At which pressure does the volume per atom of Ti2Pt3Ir3B2 (P4mm) come to 14.2 Å³, within 0.1 Å³? Calculations with PBE, carried out in the unnamed plane-wave code, are used to answer this. Only the settings 0, 3, 6 and 12 GPa are available for the runs.

The search begins at 0 GPa, where the result is 14.7 Å³. The result so far is too high, and since pressure lowers the volume per atom, the setting 6 GPa is the appropriate next step. It gives 14.2 Å³. This lies within the tolerance of the target value, and no further runs are needed.